### Finding the share of Ga replaced by Al that gives LuGa3O6 (Cm) a chosen volume per atom

At which share of Ga replaced by Al does the volume per atom of LuGa3O6 (Cm) reach 11.194 Å³, to within 0.050 Å³? Calculations with MACE-MPA-0+D3(BJ) in MACE are used to find out. Calculations can be run only at the following settings: 0, 33.3, 66.7 and 100 %.

A first calculation at 100 % yields 10.794 Å³. With the first run already at an end of the range and its value too low, there was just one direction left to go. Moving that way to 33.3 % gave 11.331 Å³.

Since the target falls between the values at 33.3 % and 100 %, we try 66.7 %, which lies in between, and obtain 11.198 Å³. The result falls within the tolerance, so no further runs are needed. In all, three runs were made.